**Finding a crystal with a given formation energy among crystals that contain gallium**

In this exercise, we search 11 crystals that contain gallium for one with a formation energy of −0.555 eV/atom, to within 0.100 eV/atom. Each candidate is calculated separately with PBE in Quantum ESPRESSO. For each candidate, the mean nearest-neighbour distance is known from earlier calculations, as shown in the table.

| candidate | structure | mean nearest-neighbour distance (Å) |
|---|---|---|
| AlGaIn2Se6 | R3 | 2.582 |
| Sc3Zn2GaO8 | R-3m | 2.044 |
| KGaF4 | I-4m2 | 1.979 |
| Zn3Al2GaTl3O12 | Cm | 1.988 |
| SrLi3GaTe4 | P-43m | 2.802 |
| GaInSb2 | P4/mmm | 3.148 |
| AlGa2As2N | I-4m2 | 2.273 |
| GaInSbN | Pmm2 | 2.238 |
| V4Ga2PN | P-6m2 | 2.283 |
| AlGaPN | Pc | 2.059 |
| ScGaN2 | P-4m2 | 2.027 |

Earlier results for crystals that contain gallium show that those with a larger mean nearest-neighbour distance mostly have a higher formation energy. We use this to guide the choice.

The first candidate is Zn3Al2GaTl3O12, and its formation energy comes out as −1.517 eV/atom.

We need a higher result, which points to a larger mean nearest-neighbour distance. V4Ga2PN, with 2.283 Å, gives −0.529 eV/atom.

This is within the tolerance, so this crystal is the one we were looking for.